The band gap of AlGaIn2O6 (P-6m2) is calculated at several values of pressure with RPBE in GPAW, until it reaches 1.731 eV to within 0.020 eV. Runs can be carried out at 0, 3, 6 and 9 GPa, and nowhere in between.

The first run, at 0 GPa, gives 1.501 eV.

With the first result too low at an end of the range, only one side of the settings was left to try. Setting 3 GPa came next and yielded 1.625 eV.

A straight line through the last two runs reaches the target at about 5.6 GPa. The nearest available setting is 6 GPa, which gives 1.741 eV.

The result is within the tolerance, and no further runs are needed.

The table below gives every run, in chronological order.

```
pressure (GPa)  band gap (eV)
0                       1.501
3                       1.625
6                       1.741
```